The task: find, among 8 nitrogen vacancies, one with a defect formation energy of 3.46 eV, to within 0.07 eV. Each candidate is calculated separately with PET-MAD-S 1.6+D3(BJ) in UPET 0.3.1. Earlier calculations give the outward shift of the neighbours of each candidate:

\begin{tabular}{lrrr}
\hline
candidate & crystal structure & defect & mean outward shift of neighbours (Å) \\
\hline
Sc3Al4GaN8 & R-3m & N vacancy (next to 3 Al and 3 Sc), cell of 31 atoms & 0.005 \\
YSc4N5 & Immm & N vacancy (site 1 of 3), cell of 29 atoms & 0.104 \\
TaNb5N6 & Pmm2 & N vacancy (site 2 of 4), cell of 23 atoms & 0.005 \\
Hf3N4 & I-43d & N vacancy, cell of 27 atoms & -0.015 \\
Ge3N4 & P31c & N vacancy (site 2 of 4), cell of 27 atoms & -0.082 \\
AlIn2N3 & P3m1 & N vacancy (site 2 of 6), cell of 47 atoms & 0.050 \\
Si3Ge3N8 & P-6 & N vacancy (next to 2 Ge and 1 Si), cell of 27 atoms & -0.053 \\
ScAlInN3 & P3m1 & N vacancy (next to 3 In and 3 Sc), −1.5\% biaxial strain in the (0001) plane, cell of 23 atoms & -0.021 \\
\hline
\end{tabular}

In nitrogen vacancies, outward shift of the neighbours and defect formation energy mostly rise together: a larger outward shift of the neighbours goes with a higher defect formation energy. Earlier results show this, and we use it here.

1. The search begins with the N vacancy in YSc4N5, which gives 4.54 eV.
2. Above the target. Next candidate: the N vacancy in Sc3Al4GaN8, with a smaller outward shift of the neighbours of 0.005 Å. Result: 4.78 eV.
3. The N vacancy in Sc3Al4GaN8 breaks the rule of thumb. Its result moved away from the target. Clearly outward shift of the neighbours is not the only factor. We go on. Since the result is too high, we choose a crystal with a smaller outward shift of the neighbours. This is the N vacancy in Ge3N4, at −0.082 Å. Its result is 2.57 eV.
4. A straight line through the last two results reaches the target at an outward shift of the neighbours near −0.047 Å. The closest candidate still left is the N vacancy in Si3Ge3N8 (−0.053 Å), which gives 3.50 eV.

The result is within the tolerance of the target. We have found the crystal.